A search over crystals that contain hafnium for a given formation energy

The task is to pick out, from 10 crystals that contain hafnium, a crystal whose formation energy is -2.674 eV/atom within 0.100 eV/atom. Each candidate is calculated in turn with PBE, using CP2K. For every candidate the mean atomic mass is already available, as shown in the following table.

```
candidate   structure  mean atomic mass (u)
HfTiSe4      I4_1/amd                  90.4
HfNb3O8          Immm                  48.8
HfTi2Pb3O9       Pmm2                  69.3
Sr3Hf3Al16       C2/m                  55.9
SrHfAu8Sb4       C2/m                 166.4
SrLi2HfGe2      P-62m                  70.9
Hf2Ti5N7         C2/m                  49.6
Zr2Hf4CS5          Cm                  89.1
Sr2HfSnO6      P4/mmm                  56.8
HfTa2C3          C2/m                  96.1
```

Among crystals that contain hafnium, a higher mean atomic mass has mostly gone with a higher formation energy in earlier results. That helped decide which candidate to try. The first candidate was Zr2Hf4CS5, with a formation energy of -1.359 eV/atom. The value is too high, so the next choice was HfNb3O8, whose mean atomic mass is lower at 48.8 u. It came out at -2.696 eV/atom. That matches the target of -2.674 eV/atom within the tolerance, so this is the crystal I was looking for. It took two runs to find it.